# Screening films that contain fluorine for a target minimum direct gap

Which of 9 films that contain fluorine has a minimum direct gap of 5.343 eV, within 0.080 eV? The minimum direct gap is calculated for one candidate at a time with r2SCAN+D3(BJ)-ATM in the unnamed plane-wave code. For each candidate, the mean nearest-neighbour distance is already known from earlier calculations:

```
candidate,crystal structure,film,mean nearest-neighbour distance (Å)
KCaCO3F(11-20),P-6m2,7.7 Å,1.76
KSrCO3F(11-20),P-6m2,5.2 Å,1.82
GaInF6(11-20),R-3,10.3 Å,1.88
RbSbF6(11-20),R-3,11.6 Å,2.02
SrF2(311),fluorite,5.3 Å,2.30
K2NaAlF6(110),Fm-3m,8.6 Å,2.02
BaZnF4(010),Cmc2_1,21.8 Å,2.10
Li2TiF6(001),P4_2/mnm,4.5 Å,1.88
KF(110),rock salt,3.8 Å,2.48
```

For films that contain fluorine, earlier results suggest that the minimum direct gap is mostly larger where the mean nearest-neighbour distance is larger. The choice of candidates follows this trend.

The search starts with KF(110), whose minimum direct gap comes out as 5.626 eV.

The result is above the target. The next candidate, SrF2(311), has a smaller mean nearest-neighbour distance of 2.30 Å and gives 5.580 eV.

Too high, so BaZnF4(010) is tried next, with a smaller mean nearest-neighbour distance of 2.10 Å. Its result is 5.415 eV.

That matches the target of 5.343 eV, and the search stops with this crystal.